We search for the biaxial strain in the (001) plane that brings the density of Al3NiRu2 (Cmmm) to 7.11 g/cm³ within 0.01 g/cm³, using SevenNet-l3i5 in SevenNet. Runs are available at -1.5, -0.75, 0, +0.75 and +1.5 % and at no other setting.

At +1.5 %, the first calculation yields 7.06 g/cm³. With the value too low, the study turns to the side that the physics favours, because stretching a crystal usually lowers its density. It runs +0.75 % and obtains 7.11 g/cm³. With this the search reaches 7.11 g/cm³ within the tolerance and stops.